At which strain along [11-20] under uniaxial stress does the volume per atom of NaVS2 (R3m) reach 18.183 Å³, within 0.010 Å³? Calculations with SevenNet-0 in SevenNet 0.13.0 answer this. The choice is limited to -2, -1, 0, +1 and +2 %, since these are the only settings at which runs can be made.

The search starts at 0 %, with a result of 18.343 Å³.

It is known that stretching a crystal usually gives it more volume. As the value obtained so far is too high, the search moves to -2 %, and the result there is 18.184 Å³. Since this falls within the tolerance, the search is complete after two runs.